We look among 12 crystals of space group Cm for one with a density of 5.97 g/cm³, within 0.20 g/cm³. The density is calculated for one candidate at a time, with PBE in VASP 6.6.1. The known mean atomic masses of the candidates are as follows.

| candidate | mean atomic mass (u) |
|---|---|
| Ca2Mg4Bi3Sb | 92.6 |
| MgSiO3 | 20.1 |
| Si5Sn7 | 80.9 |
| Ta2SbPS2 | 96.5 |
| VGaSb4S10 | 58.0 |
| Al2Ga3InN6 | 38.5 |
| SiGeN2O | 28.9 |
| Ga2BSbAs2 | 70.3 |
| NbW2CN2 | 83.4 |
| InB7As3P5 | 35.6 |
| Ga5AsN4 | 48.0 |
| LuTa2BiSe8 | 114.8 |

Among crystals of space group Cm, those with a higher mean atomic mass mostly have a higher density, according to earlier results. The search uses this trend.

1. A first calculation, for MgSiO3, gives 3.12 g/cm³.
2. Below the target, the search moves to a higher mean atomic mass and takes Ga5AsN4 (48.0 u). This gives 5.83 g/cm³.

This crystal is the one sought, and the search stops.